## Solution: choosing the biaxial strain in the (0001) plane that gives SiC (P3m1) its wanted density

Problem: at which biaxial strain in the (0001) plane does the density of SiC (P3m1) reach 3.13 g/cm³, within 0.01 g/cm³? Calculations with Tersoff in LAMMPS 22 Jul 2025 answer this. At settings other than 0, +1, +2 and +3 %, no runs are possible.

The first run, at +2 %, gives 3.18 g/cm³. Known from physics: stretching a crystal usually lowers its density. With the current value too high, the search moves to +3 % and obtains 3.13 g/cm³. Since this lies within the tolerance of the target value, no further runs are needed.